Here the transverse strain of Ni2SiGe (Pmn2_1) should come out at 0.82 %, within 0.08 %. The unknown is the strain along [100] under uniaxial stress. We search for it with PBE runs in CP2K. Only a fixed set of settings is allowed: -2, -1, +1 and +2 %.

A first calculation at +1 % gives −0.38 %.

The result so far is too low. Physics gives a guide here: a crystal that is stretched in one direction usually shrinks across it. Following it, we choose −2 % and obtain 0.84 %. The result falls within the tolerance. No further runs are needed.